**Finding the biaxial strain in the (0001) plane that sets the mean nearest-neighbour distance of Hf2TiSe5S (P3m1)**

We seek the biaxial strain in the (0001) plane that brings the mean nearest-neighbour distance of Hf2TiSe5S (P3m1) to 2.5982 Å. The tolerance is 0.0006 Å. Calculations use HSE06+D3 in VASP. Calculations are available only at 0, +0.5, +1 and +1.5 %.

At 0 %, the result is 2.5939 Å. So far the value is too low. The next setting is +1 %, chosen because stretching a crystal usually moves its atoms apart. It gives 2.6025 Å.

A straight line through the last two runs reaches the target at about +0.50 %. The nearest available setting is +0.5 %. It gives 2.5982 Å. This meets the target of 2.5982 Å: at +0.5 %, the value is 2.5982 Å. The search took three runs.